Search for a target degree of spin polarisation near the Fermi level among crystals that contain silver

We search 10 crystals that contain silver for a degree of spin polarisation near the Fermi level of 99.3 %, allowing a tolerance of 2.0 %. Each candidate is treated individually with SIESTA 5.4.2 at the PBEsol level. Structural relaxation preceded the present calculations and was carried out with PBE.

For every candidate, the mean atomic mass is available beforehand and is summarized in the table.

```
candidate          mean atomic mass (u)
K2CoAgF6 (Fm-3m)                   35.9
AlCoAg (P3m1)                      64.6
VAg3 (Cu3Au type)                  93.6
K2MnAgF6 (Fm-3m)                   35.5
Cd3CoAgAu3 (P4mm)                 136.9
Co2Ag3 (R-3m)                      88.3
InCoAgSb (Pmn2_1)                 100.8
CoAgSnSb (Pmn2_1)                 101.8
Fe2Ag3Pd3 (P4mm)                   94.3
K2NiAgF6 (Fm-3m)                   35.9
```

Earlier results for crystals that contain silver show that those with a higher mean atomic mass mostly have a lower degree of spin polarisation near the Fermi level. This tendency guides the choice of candidates.

The search starts with CoAgSnSb, which gives 19.0 %.

With the result too low, K2MnAgF6 is selected for its lower mean atomic mass (35.5 u). Its calculated value is 100.0 %.

This crystal is therefore the one sought, and the search ends after two runs.